Among 9 crystals that contain tellurium, one with a Young's modulus of 49.4 GPa within 3.0 GPa is sought. PET-OMAD-S+D3(BJ) calculations in UPET 0.3.1 treat one candidate at a time. Earlier calculations provide the volume per atom for all candidates, as shown here.

```
candidate           volume per atom (Å³)
W4Te3Se5 (Cm)                      20.40
Zn5Te2Se2S (Imm2)                  23.06
Al3GaTeSe3 (Cm)                    24.51
In4GeSb2Te (I-42m)                 32.18
Mg4Te3Se (Pmm2)                    30.20
Zn2Cd2Te3Se (C2)                   28.33
MoTeSe (Cm)                        20.81
W2Mo2TeS7 (P3m1)                   17.15
Al3GaTe2SeS (P3m1)                 25.07
```

Among crystals that contain tellurium, a larger volume per atom has mostly gone with a lower Young's modulus in earlier results. The choice of the next candidate relies on this, within crystals that contain tellurium only.

1. First candidate: Al3GaTe2SeS, giving 41.7 GPa.
2. The result falls short of the target. Next is Al3GaTeSe3, whose volume per atom is smaller at 24.51 Å³, and it gives 51.1 GPa.

The value lies within the tolerance, so this crystal is the answer to the search.